The aim is to find the biaxial strain in the (001) plane at which the band gap of Y4Sc2GaInN8 (Cm) reaches 0.52 eV, within 0.01 eV. This is determined by calculations with PBEsol in VASP. The runs are restricted to the settings -3.6, -2.4, -1.2 and 0 %.

Starting at −1.2 % gave 0.67 eV. Being above the target, this value calls for a second run to show which way to go. At −2.4 %, 0.60 eV was obtained. A linear estimate from the last two results places the target near −3.8 %. The closest available setting is −3.6 %, which gave 0.52 eV. The target of 0.52 eV is thereby met within the tolerance, and the search was stopped.